Dependence of the Fermi velocity of NaMoSO (R3m) on the biaxial strain in the (0001) plane

Calculations with r2SCAN, performed in VASP 6.6.1, are used to find the biaxial strain in the (0001) plane at which NaMoSO (R3m) has a Fermi velocity of 4.749 ×10⁵ m/s, allowing a deviation of 0.010 ×10⁵ m/s. Calculations are available only at the settings -1, 0, +1 and +2 %.

Starting at 0 %, the calculation produces 4.726 ×10⁵ m/s.
The first result falls short of the target. To learn which way the value changes, a second run is made at -1 %, and it yields 4.756 ×10⁵ m/s.
The result falls within the tolerance, which ends the search after two runs.